## Searching crystals that contain zinc for a wanted minimum direct gap

The question is which of 9 crystals that contain zinc has a minimum direct gap of 0.794 eV, within 0.070 eV. It is answered by calculating the minimum direct gap of the candidates one by one, with AM05 in SIESTA. The table below gives the formation energy for each candidate, as obtained in earlier calculations.

```
candidate	formation energy (eV/atom)
Zn3Cd2S5 (R3m)	-0.6129
ZnCdSe2 (R3m)	-0.5566
Mg3ZnO4 (Cmmm)	-2.4257
Mg2ZnCdO4 (P4/mmm)	-1.8995
ZnBeO2 (P3m1)	-1.9926
Zn3CdO4 (P3m1)	-1.3985
Mg2ZnS3 (P-3m1)	-1.2030
ZnCd3Te3Se (R3m)	-0.3350
ZnBe3SeO3 (Pm)	-1.7431
```

Among crystals that contain zinc, a higher formation energy has mostly been found together with a smaller minimum direct gap in earlier results. The search is guided by this rule. The calculation is first made for Mg2ZnS3, giving 2.178 eV. The result lies above the target. For this reason ZnCdSe2 is taken next, as its formation energy is higher (-0.5566 eV/atom). A value of 0.819 eV is obtained. Since the result is close enough to the target, 0.794 eV, this crystal is taken as the answer.